Calculations with WC in SIESTA serve to find the pressure that brings the lattice parameter a of C (diamond) to 3.5656 Å, to within 0.0020 Å. Calculations are available only at 0, 3, 6, 9 and 12 GPa, so the answer must be chosen from these settings.

At 0 GPa, the starting point, the result is 3.5814 Å. It is known that pressure usually shortens the lattice parameters. The present value is too high, so the search moves to 3 GPa and obtains 3.5737 Å. A straight line through the two latest results gives about 6.2 GPa for the target. The nearest available setting, 6 GPa, yields 3.5661 Å. With this result inside the tolerance, the search stops.